We ask at which pressure the lattice parameter a of Ca2SiO4 (I4/mmm) reaches 3.506 Å, within 0.005 Å. We answer this with LDA calculations in SIESTA 5.4.2. Calculations are available only at 0, 4, 8 and 16 GPa.

At 0 GPa, the first calculation yields 3.533 Å. The current result is too high. It is known that pressure usually shortens the lattice parameters. This points to 8 GPa, which yields 3.482 Å. A linear estimate from the last two runs points to about 4.2 GPa. We run the closest available setting, 4 GPa. This yields 3.506 Å. The search is complete after three runs, as this result lies within the tolerance.

A complete list of runs, in order of execution, follows.

| pressure (GPa) | a (Å) |
|---|---|
| 0 | 3.533 |
| 8 | 3.482 |
| 4 | 3.506 |